Calculations with LDA in Elk 10.4.9 are used to determine the biaxial strain in the (110) plane at which the minimum direct gap of Li2S (antifluorite) equals 4.0 eV, within 0.1 eV. Prior to these calculations, each crystal structure was relaxed with PBEsol. Only a limited set of settings is available for the calculations, namely -1.5, 0, +1.5 and +3 %.

A first run is made at -1.5 %, and a value of 4.3 eV is obtained.

The value from the first run, made at a limiting setting, is too high. The search is thus confined to one side, and 0 % is tried next, giving 4.2 eV.

If the last two points are joined by a straight line, the target is met at roughly +3.0 %. At +3 %, the nearest setting that can be used, the result is 3.8 eV.

Drawing a straight line through the two most recent results places the target at about +1.5 %. The calculation is carried out at +1.5 %, the setting closest to this, giving 4.0 eV.

With 4.0 eV at +1.5 %, the result lies within the tolerance, and the search is ended after four runs.